The question is which of 9 crystals of space group Pca2_1 has a band gap of 1.09 eV, within 0.20 eV. It is answered by calculating the band gap of the candidates one by one, with r2SCAN in the unnamed plane-wave code.

The volume per atom of each candidate is known from earlier calculations and is listed in the following table.

```
candidate  volume per atom (Å³)
HfSe2                    22.916
HfS2                     19.783
ZrS2                     20.230
ZrO2                     11.392
TiS2                     17.431
HfO2                     11.130
ZnAlNO                   11.011
LiSiNO                    9.767
NiAsP                    14.607
```

Among crystals of space group Pca2_1, a larger volume per atom has mostly been found together with a smaller band gap in earlier results. The search is guided by this rule. A value of 6.17 eV is obtained for LiSiNO, the first candidate. This result is too high, so a crystal with a larger volume per atom is chosen next: ZrS2, whose volume per atom is 20.230 Å³. It gives 1.26 eV. The crystal that was sought has thus been found.